The question is this. At what share of Al replaced by Ga does the volume per atom of AlAs (rock salt) reach 18.669 Å³, within 0.040 Å³? We answer it with PET-OMat-S calculations in UPET. Runs are only possible at 0, 25, 50, 75 and 100 %.

To begin, we take 50 %. This yields 19.080 Å³. That is too high. One run cannot show which way to go, so we try a second setting, at 0 %. It gives 18.692 Å³. That lies within the tolerance. The search is complete after two runs.